I looked for the biaxial strain in the (001) plane at which BaZnSeO (Pm) has a band gap of 1.63 eV, allowing 0.02 eV either way, and used HSE03 in the unnamed code for every run. Before these calculations, the crystal structures were relaxed with PBE. The settings are limited to -3, -1.5, 0, +1.5 and +3 %, so any run has to use one of them.

The search began at 0 %, with a result of 1.73 eV. The result lies above the target, but one run says nothing about the direction, so I added a run at +1.5 %. That gave 1.82 eV. The last two runs put the target at about −1.7 % on a straight line. At −1.5 %, the nearest available setting, I got 1.63 eV. With 1.63 eV at −1.5 %, the target of 1.63 eV is met. The search took three runs.